## Selecting from crystals of three elements by effective electron mass

Which of 10 crystals of three elements has an effective electron mass of 0.272 mₑ, within 0.020 mₑ? The search answers this by calculating one candidate at a time with PBEsol in VASP 6.6.1. Earlier calculations give the band gap for every candidate. They are listed below.

| candidate | structure | band gap (eV) |
|---|---|---|
| KGaO2 | P6_3/mmc | 0.94 |
| KClO4 | I4_1/a | 5.53 |
| NaSrP | P-62m | 1.25 |
| NaReO4 | I4_1/a | 3.50 |
| ZnCd3Te4 | Cm | 0.71 |
| Cd2PbS3 | Cc | 1.83 |
| CsCdBr3 | P6_3/mmc | 2.85 |
| NaHS | Pbcm | 3.01 |
| Al2GeSe | I-42d | 1.13 |
| Mg2CdO3 | P-3m1 | 2.02 |

Among crystals of three elements, a larger band gap mostly goes with a larger effective electron mass. The search uses this to pick candidates. The search starts with CsCdBr3. The result is 0.305 mₑ. Too high a value calls for a smaller band gap. The next candidate is Mg2CdO3, at 2.02 eV. The result is 0.275 mₑ. The target of 0.272 mₑ is reached within the tolerance. This crystal is the answer, found after two runs.